### Screening point defects in crystals that contain antimony by change in volume per atom

Which of 10 point defects in crystals that contain antimony has a change in volume per atom of -2.600 %, within 0.200 %? The change in volume per atom is calculated for one candidate at a time with SevenNet-0 in SevenNet.

Known distances to the site's neighbours from earlier calculations, one per candidate:

```
candidate   crystal structure                                                               defect  mean distance to neighbours (Å)
Al2GaInSb4              P-4m2                                           Ge-doped, cell of 32 atoms                            2.762
Cs3Sb2Br9               P-3m1                                                             16.7% Mg                            2.747
DyNiSb           half-Heusler                                                               25% Hf                            2.560
Ga4Sb3P                 P-43m                                                             8.33% Se                            2.585
In2Ni3Sb2                  Cm                                                             6.67% Co                            2.619
LiZnSb                   Pmmn  Sr-doped, +0.5% biaxial strain in the (100) plane, cell of 24 atoms                            3.239
SrHfSb2                  R-3m                                           Si-doped, cell of 28 atoms                            2.880
Na2Zn2SbAs               P4mm                                                               25% Li                            2.730
GaSb              zinc blende                                            C-doped, cell of 32 atoms                            2.210
YbMg2BiSb                P3m1                                                              16.7% K                            3.474
```

In earlier results on point defects in crystals that contain antimony, the change in volume per atom was mostly larger for those with a larger distance to the site's neighbours. This trend guides the choice. The search starts with Ge-doped Al2GaInSb4, which yields 0.380 %. This is too high, so the next candidate has a smaller distance to the site's neighbours: C-doped GaSb, at 2.210 Å. It gives -3.720 %. Since the value falls short of the target, we pick DyNiSb with 25% Hf, with a larger distance to the site's neighbours of 2.560 Å. Its result is -2.576 %. This is the crystal the search was looking for. It took three runs.